We want the band gap of PbO (P4/nmm) to come to 0.86 eV, within 0.01 eV, and ask which biaxial strain in the (001) plane achieves this. The answer comes from LDA calculations in SIESTA. The choice is restricted to -1.5, -1, -0.5 and 0 %, since these are the only settings at which a run can be made.

The search opens with a run at 0 %, which gives 0.95 eV.

Starting at an end of the range gave a value that was too high. That leaves a single direction to search in, and the next choice is -0.5 %. It yields 0.90 eV.

Drawing a straight line through the last two results, we expect the target at roughly -0.90 %. We run at -1 %, the closest available setting, and obtain 0.86 eV.

This is within the tolerance, and the search ends here after three runs.